Search over biaxial strain in the (010) plane for a target volume per atom in In4NiAg6Au (Cm)

The question addressed here is what biaxial strain in the (010) plane gives In4NiAg6Au (Cm) a volume per atom of 17.76 Å³, within 0.03 Å³. It is answered by a sequence of PET-OMAD-S calculations in UPET. Calculations are available only at the following settings: -2, -1, 0, +1 and +2 %.

The first run, at 0 %, gives 17.61 Å³.
So far the result is too low. It is known that stretching a crystal usually gives it more volume. The search therefore moves to +1 %, which yields 17.76 Å³.
This lies within the tolerance around the target of 17.76 Å³, and the search ends after two runs.